The aim is to find the pressure that brings the lattice parameter a of V (bcc) to 2.951 Å, within a tolerance of 0.004 Å. The calculations are carried out with PET-OMat-S in UPET. Calculations could be carried out only at the following settings: 0, 4, 8, 12 and 16 GPa.

The initial run at 0 GPa returned 2.995 Å. Given that pressure usually shortens the lattice parameters, a value that is too high indicates on which side the next setting should lie. Accordingly, 4 GPa was chosen and gave 2.972 Å.

According to a linear estimate based on the last two runs, the target lies at about 7.7 GPa. The nearest possible setting is 8 GPa, and it gave 2.951 Å. This result falls within the accepted tolerance around the target of 2.951 Å. No further setting was tested.